The goal is the biaxial strain in the (0001) plane at which ZnIn2SiO6 (R-3) has a band gap of 1.216 eV, to within 0.020 eV. Each run uses PBE in GPAW. Runs are possible only at 0, +1, +2 and +3 %.

Start at +1 %. This gives 1.484 eV.

That is too high. One run does not show which way to go, so we try +3 %. This gives 1.209 eV.

This meets the target, 1.216 eV, within the tolerance. The search took two runs.